The share of Ga replaced by In at which the lattice parameter a of Ga2SbAs (P3m1) comes to 4.220 Å, within 0.010 Å, is sought. Calculations were performed with PET-MAD-S 1.6 in UPET. No settings other than 0, 25, 50, 75 and 100 % were considered in the calculations.

A first run is made at 75 %. It gives 4.377 Å.

As the value is too high and a single run gives no direction, a further run at 25 % is required. It gives 4.220 Å. The deviation from the target is within the tolerance. The search was therefore closed.